Selecting crystals that contain nitrogen by their band gap: a worked example

Which of 12 crystals that contain nitrogen has a band gap of 0.61 eV, within 0.09 eV? The band gap is calculated for one candidate at a time with PBEsol in GPAW. The structures used here are not relaxed with the same method. They were relaxed earlier with r2SCAN. For every candidate, the mean atomic mass is already known. It is listed in the table below.

| candidate | mean atomic mass (u) |
|---|---|
| ZrHfTi6N8 (P2/m) | 41.81 |
| TiNb5N6 (Cmmm) | 49.70 |
| In4PN3 (P6_3mc) | 66.53 |
| Ge3Sn3N8 (R-3m) | 49.01 |
| Hf2N2O (P2) | 80.20 |
| GaInN2 (P3m1) | 53.14 |
| YScAlN3 (Pm) | 33.81 |
| NaNO2 (Imm2) | 17.25 |
| LiSi2N3 (Cmc2_1) | 17.52 |
| Ti5SiN8 (F-43m) | 27.11 |
| YSc2In2N5 (I4mm) | 47.85 |
| ZnCN2 (R-3m) | 26.35 |

To decide which candidate to try, we use what is known about crystals that contain nitrogen. Earlier results show that those with a higher mean atomic mass mostly have a smaller band gap.

Candidate 1 is ZrHfTi6N8, with a calculated band gap of 0.00 eV. Too low. Following the rule of thumb, we pick YScAlN3, with a lower mean atomic mass of 33.81 u. The result is 0.53 eV. This result is within the tolerance, so this is the crystal being sought.